Using LDA in SIESTA, the minimum direct gap of Si3N4 (P31c) is calculated at several values of the biaxial strain in the (0001) plane until it comes to 4.379 eV, within 0.030 eV. Possible runs are restricted to the settings 0, +1, +2 and +3 %.

Run 1 is at +2 %. It gives 4.165 eV. Too low. One run alone does not tell which way to move, so a second run follows at +1 %, giving 4.360 eV. Since this lies within the tolerance, the setting is accepted and the search ends.